## Which of the crystals of three elements has the wanted effective hole mass?

Which of 13 crystals of three elements has an effective hole mass of 0.19 mₑ, to within 0.03 mₑ? We calculate the effective hole mass for one candidate at a time, using PBEsol in SIESTA.

Earlier calculations give the minimum direct gap of each candidate, as listed in the table below.

\begin{tabular}{lr}
\hline
candidate & minimum direct gap (eV) \\
\hline
LaNbS4 (I4\_1/a) & 1.134 \\
Al3As2P (I-4m2) & 1.767 \\
MgZn5Se6 (P3m1) & 1.457 \\
Zn4PbTe5 (R3m) & 1.235 \\
Al5Sb2As3 (R3m) & 0.593 \\
ZnSiN2 (R-3m) & 3.031 \\
HfTiO4 (Cmmm) & 2.195 \\
ZnPb2O3 (Immm) & 0.708 \\
YInN2 (R-3m) & 1.777 \\
Sc4InN5 (R-3m) & 1.341 \\
ScBN2 (P3m1) & 1.917 \\
Ti2Si3C5 (R3m) & 1.316 \\
Si4Ge5Sn (Cm) & 0.609 \\
\hline
\end{tabular}

Earlier results give a useful hint here. For crystals of three elements, a larger minimum direct gap mostly goes together with a larger effective hole mass, so we can use the minimum direct gap of each candidate to guide the choice. The first candidate is Ti2Si3C5, and its effective hole mass comes out as 0.75 mₑ. We are above the target and therefore move to a smaller minimum direct gap. For Al5Sb2As3, at 0.593 eV, we find 0.21 mₑ. This is the crystal we were looking for, and it took two runs to find it.